Among 12 crystals of space group P4/mmm, we seek one with an elastic constant C44 of 62.56 GPa to within 4.00 GPa, calculating the elastic constant C44 with PET-OMAD-S in UPET for one candidate at a time. Previously computed values of the mean nearest-neighbour distance are collected for all candidates in the following table.

| candidate | mean nearest-neighbour distance (Å) |
|---|---|
| Li6AsP | 2.6843 |
| NbCo2Rh | 2.5984 |
| Ti2CuAg | 2.6784 |
| SrLi4Se2I2 | 2.6786 |
| Cu2AgPt | 2.6043 |
| AgAu | 2.8514 |
| AlCuRh2 | 2.5488 |
| CdCu2Ag | 2.7201 |
| LiMgPt6 | 2.7121 |
| ZrHfN2 | 2.2613 |
| AlAg | 2.7979 |
| CaTl2Sn | 3.3260 |

The choice of candidates is guided by the observation, from earlier results for crystals of space group P4/mmm, that a larger mean nearest-neighbour distance tends to coincide with a lower elastic constant C44.

The first candidate, Cu2AgPt, gives an elastic constant C44 of 92.23 GPa. With the value too high, a larger mean nearest-neighbour distance is sought, and CdCu2Ag (2.7201 Å) is selected. It returns 64.63 GPa. The target is reproduced within the tolerance, and this crystal is accordingly selected.